Selecting by defect formation energy among sodium vacancies

My question here is which of 11 sodium vacancies reaches a defect formation energy of 4.676 eV, with a tolerance of 0.200 eV. I answered it by calculating candidates one after another with PBE in VASP. The table below gives the outward shift of the neighbours for each candidate, as obtained in earlier calculations.

```
candidate  crystal structure                                                                                                  defect  mean outward shift of neighbours (Å)
Na5AgF6                 P2/m                                                              Na vacancy (site 3 of 3), cell of 23 atoms                                   0.1
NaInO2                  R-3m                                  Na vacancy, +2.4% biaxial strain in the (0001) plane, cell of 27 atoms                                   0.1
NaScO2                  R-3m                                                                            Na vacancy, cell of 27 atoms                                   0.1
NaBiS2                  R-3m                                                                            Na vacancy, cell of 27 atoms                                   0.1
Na5ReO6                 C2/m                                                              Na vacancy (site 3 of 3), cell of 35 atoms                                   0.1
Na2MgPb             P6_3/mmc                                                                            Na vacancy, cell of 31 atoms                                  -0.2
Na2Re2AsP               P4mm  Na vacancy (next to 1 As, 4 Na, 4 P and 4 Re), +3% biaxial strain in the (001) plane, cell of 23 atoms                                   0.0
Na3ZrF8                 Cmcm                                                              Na vacancy (site 2 of 2), cell of 23 atoms                                   0.5
KNaCl2                P4/mmm                                                                            Na vacancy, cell of 31 atoms                                   0.3
NaAg2            cubic Laves                                                                            Na vacancy, cell of 23 atoms                                   0.0
NaBr                    R-3m                                   Na vacancy, +1.5% biaxial strain in the (111) plane, cell of 31 atoms                                   0.1
```

For sodium vacancies, previous results indicate that the defect formation energy is mostly higher when the outward shift of the neighbours is larger. This tells me which candidate to take next.

I began with the Na vacancy in Na5ReO6, for which the defect formation energy comes out as 3.593 eV.

This is too low, so I turned to a crystal with a larger outward shift of the neighbours: the Na vacancy in KNaCl2, whose outward shift of the neighbours is 0.3 Å. It gives 4.453 eV.

Since the value falls short of the target, the next candidate should have a larger outward shift of the neighbours. I chose the Na vacancy in Na3ZrF8 (0.5 Å) and obtained 5.721 eV.

In all, I made three runs in this search. On the evidence of those runs and of the rule by which candidates were chosen, the crystal I was seeking should have an outward shift of the neighbours between 0.3 Å and 0.5 Å, but no candidate left untried lies in that interval. The closest value among my results was 4.453 eV, obtained for the Na vacancy in KNaCl2.